The question is which of the 11 crystals of space group P4/mmm reaches an effective electron mass of 0.233 mₑ within 0.020 mₑ. Each candidate gets its own calculation with r2SCAN in VASP. For each candidate, the band gap is already known from earlier calculations. The values follow.

```
candidate	band gap (eV)
ZrSiGe2O6	1.32
KHf2BiO6	2.67
CsGeIBr2	0.55
K2PdBr4	1.40
HfAl2SnO6	1.87
Rb2ICl	4.02
HfSnO4	1.45
BaCaF4	6.79
CsMg4P3	1.75
Ba4Zr3HfO12	3.76
HfSnSO2	0.92
```

Earlier results for crystals of space group P4/mmm show that a larger band gap mostly goes with a larger effective electron mass. This guides the choice among the candidates.

1. Ba4Zr3HfO12 goes first and gives 0.527 mₑ.
2. Since this exceeds the target, the search moves to a smaller band gap. ZrSiGe2O6 has 1.32 eV and gives 0.242 mₑ.

This crystal is the one sought. No further candidates need checking.